Crystals that contain oxygen: finding a match for a target bulk modulus

Out of 14 crystals that contain oxygen, which one has a bulk modulus of 138.1 GPa, within 7.0 GPa? We calculate bulk modulus one candidate at a time with LDA in CP2K.

The table below collects the formation energy of the candidates, as found in earlier calculations.

```
candidate         structure  formation energy (eV/atom)
Al3GaO6                  R3                     -3.0711
AlInO3                  R3c                     -2.5554
SiO2                    R32                     -2.9614
YInO3                   R3c                     -2.8338
YAlO3      cubic perovskite                     -3.6082
CaIn2O4              spinel                     -2.2357
GeSnO4                 Cmmm                     -1.8832
TiSiO4                 Cmmm                     -3.1719
TiCd2SnO6                R3                     -2.0483
Mg2TiSiO6                R3                     -3.1029
ScAlIn2O6             P-6m2                     -2.6677
SnSiO4                F-43m                     -2.1091
ZrGeO4                I-4m2                     -2.7434
ZnSeO4               I4_1/a                     -0.9686
```

Here's a helpful pattern: among crystals that contain oxygen, the formation energy and the bulk modulus tend to move in opposite directions. A higher formation energy mostly means a lower bulk modulus.

Starting with Mg2TiSiO6, the result is 193.2 GPa. Since the result is above the target, we pick AlInO3 with its higher formation energy of -2.5554 eV/atom. That gives 185.6 GPa. Too high. Next is SnSiO4, whose formation energy is higher at -2.1091 eV/atom, and it gives 110.6 GPa. A straight line through the last two results puts the target at a formation energy of about -2.2727 eV/atom. The closest remaining candidate is CaIn2O4, at -2.2357 eV/atom, and it gives 140.1 GPa. This crystal fits, and the search ends after four runs.